Aim: to find which of 15 crystals that contain magnesium has a volume per atom of 27.230 Å³, within 0.700 Å³. The volume per atom is calculated with PBE in VASP 6.6.1, one candidate at a time. Known mean atomic mass of the candidates:

| candidate | structure | mean atomic mass (u) |
|---|---|---|
| Mg2Al2O5 | P-1 | 20 |
| Pr2MgNi2 | P4/mbm | 85 |
| MgCd2Se2S | Imm2 | 73 |
| Li2MgNb2O7 | I4/mmm | 28 |
| SrMgC2O6 | Pmc2_1 | 23 |
| MgFe4NiO8 | R3m | 31 |
| MgAu2SiS4 | Pmn2_1 | 72 |
| MgZn2CdTe4 | Pm | 97 |
| MgZn2Cd2O5 | C2/m | 46 |
| SrMgF4 | Cmc2_1 | 31 |
| MgPbC2N4 | C2/m | 39 |
| MgHgGeSe4 | I-4 | 88 |
| MgSeO | R3 | 40 |
| MgAu2SiO4 | P-3m1 | 64 |
| Mg2ZnAg3 | R-3m | 73 |

Earlier work on crystals that contain magnesium shows that a higher mean atomic mass is mostly found together with a larger volume per atom, and this is used to direct the search. First to be calculated is Mg2ZnAg3, with 18.811 Å³. The result falls short of the target. The next candidate therefore has a higher mean atomic mass: MgZn2CdTe4 (97 u), which gives 32.313 Å³. A straight line through the last two results puts the target at a mean atomic mass of about 88 u. Of the remaining candidates, MgHgGeSe4 (88 u) comes nearest, and it gives 27.572 Å³. That identifies the crystal in question, and the search stops here.